Using r2SCAN in VASP, we determine at which strain along [001] under uniaxial stress the uniaxial stress of Mg2Cd2Te3Se (Cm) comes to 0.6 GPa, within 0.1 GPa. The runs were limited to -1.6, -0.8, +0.8 and +1.6 %, and any answer has to be chosen from among these settings.

The first run, at -1.6 %, gives -0.6 GPa.

Because more stretching needs more tensile stress, a result that is too low tells us which side to search on. The next run uses +0.8 % and gives 0.3 GPa.

Drawing a straight line through the last two points gives about +1.60 % for the target. The nearest setting we can use is +1.6 %. It gives 0.6 GPa.

The value is within the tolerance, which completes the search after three runs.